### Locating the biaxial strain in the (0001) plane at which ZnBeS2 (P3m1) attains a target elastic constant C33

For ZnBeS2 (P3m1), we seek the biaxial strain in the (0001) plane that yields an elastic constant C33 of 182 GPa to within 2 GPa, by means of PBEsol calculations in Quantum ESPRESSO 7.5. The settings considered here are limited to -3, -1.5, 0, +1.5 and +3 %.

A first run is performed at +3 % and gives 172 GPa.

With the extreme setting yielding an insufficient value in the first run, the remaining candidates all lie on a single side. The subsequent calculation at +1.5 % returns 182 GPa. The result agrees with 182 GPa to within the tolerance, so the search ends here, after two runs in total.